Search among crystals that contain magnesium for a target elastic constant C11

Which of 9 crystals that contain magnesium reaches an elastic constant C11 of 73.8 GPa? A deviation of up to 1.0 GPa is accepted. The candidates are calculated one after the other, using PET-OMat-S in UPET 0.3.1. The mean nearest-neighbour distance of each candidate is known from earlier calculations. The values are listed below.

```
candidate	structure	mean nearest-neighbour distance (Å)
MgMn6AlGa2As3	P-6m2	2.5568
MgZn4Te5	R3m	2.6868
Mg6TeS5	P3m1	2.4898
MgS	wurtzite	2.4645
MgZn5Te3Se3	P3m1	2.5484
LiMgHgPd	F-43m	2.8274
MgCdAsCl	P3m1	2.5731
Mg2Cd4Te3S3	P3m1	2.6345
MgCd3Hg3Te7	R3m	2.8638
```

Earlier results for crystals that contain magnesium show a trend. Those with a larger mean nearest-neighbour distance mostly have a lower elastic constant C11. This guides the choice of candidates.

Run 1: MgCdAsCl. Result: 47.5 GPa.

Since the value is too low, Mg6TeS5 follows. Its mean nearest-neighbour distance of 2.4898 Å is smaller. The calculation gives 74.4 GPa.

The condition is fulfilled by this crystal. No further candidates are examined.